Which crystal fits? A target effective electron mass among crystals that contain sulfur

This search covers 12 crystals that contain sulfur. The goal is an effective electron mass of 0.93 mₑ, within 0.01 mₑ. Candidates are calculated one at a time with LDA in GPAW 26.7.0. Structure relaxation was done separately, with r2SCAN.

The table below lists the band gap of each candidate from earlier calculations.

```json
[
  {"candidate": "GaInTeS2", "structure": "Cc", "band gap (eV)": 1.496},
  {"candidate": "Tl2SnAs2S6", "structure": "P-3", "band gap (eV)": 0.838},
  {"candidate": "CdZnS2", "structure": "P-4m2", "band gap (eV)": 1.163},
  {"candidate": "Be3Cd3SeS5", "structure": "P3m1", "band gap (eV)": 1.437},
  {"candidate": "AlInS3", "structure": "Cc", "band gap (eV)": 1.427},
  {"candidate": "BeCd2SeS2", "structure": "Imm2", "band gap (eV)": 1.323},
  {"candidate": "CaAlInTe2S2", "structure": "C2", "band gap (eV)": 2.097},
  {"candidate": "MnCdS2", "structure": "Cm", "band gap (eV)": 0.936},
  {"candidate": "Li2GeS3", "structure": "Cmc2_1", "band gap (eV)": 2.371},
  {"candidate": "Zn2BeHg3S6", "structure": "Cm", "band gap (eV)": 0.344},
  {"candidate": "ZnBeCdHgS4", "structure": "Cm", "band gap (eV)": 0.616},
  {"candidate": "AlAg2BS4", "structure": "I-4", "band gap (eV)": 1.840}
]
```

Earlier results for crystals that contain sulfur show a trend. Those with a larger band gap mostly have a larger effective electron mass. We use this to choose the next candidate.

The first calculation is for ZnBeCdHgS4. It gives 0.12 mₑ.

This is too low. So we pick a crystal with a larger band gap: Li2GeS3, with 2.371 eV. It gives 0.93 mₑ.

The tolerance is met. We have found the crystal we were looking for.